This entry searches 9 crystals of space group Cm that contain arsenic for an estimated Vickers hardness of 4.3 GPa, allowing a deviation of 0.1 GPa. Each candidate is calculated separately with PBEsol in VASP. Previous calculations have established the mean nearest-neighbour distance of all candidates. The values are collected in the table that follows.

| candidate | mean nearest-neighbour distance (Å) |
|---|---|
| Al4SbAs3 | 2.481 |
| Al2InAsP2 | 2.407 |
| Al4SbAs2P | 2.439 |
| AlGaIn2As3P | 2.466 |
| Al4Sb2AsP | 2.477 |
| Ga3InSbAs3 | 2.498 |
| Al5Sb3AsP | 2.494 |
| Al2InSb2As | 2.570 |
| Al2Ga3AsP4 | 2.367 |

The choice follows a trend seen in earlier results for crystals of space group Cm that contain arsenic, in which a larger mean nearest-neighbour distance mostly goes with a lower estimated Vickers hardness.

Starting with Ga3InSbAs3, one obtains an estimated Vickers hardness of 5.0 GPa. This is too high, so a crystal with a larger mean nearest-neighbour distance is taken next: Al2InSb2As, whose mean nearest-neighbour distance is 2.570 Å. It gives 4.3 GPa. This value agrees with the target of 4.3 GPa within the tolerance, so this crystal is the one sought.